# Search over pressure for a target change in volume per atom of LiAuO (Fddd)

Calculations with the unnamed plane-wave code at the PBE level are used to find the pressure at which LiAuO (Fddd) has a change in volume per atom of -14.4 % ± 0.6 %. No runs are provided outside the set 5, 10, 15 and 20 GPa.

A first calculation at 5 GPa gives -6.2 %. After the first run, at a boundary setting, the value exceeded the target. The search continues on the one remaining side with 15 GPa, which yields -14.6 %. That lies within the tolerance, so no further runs are made. Interpolation between runs places exactly -14.4 % at about 14.76 GPa.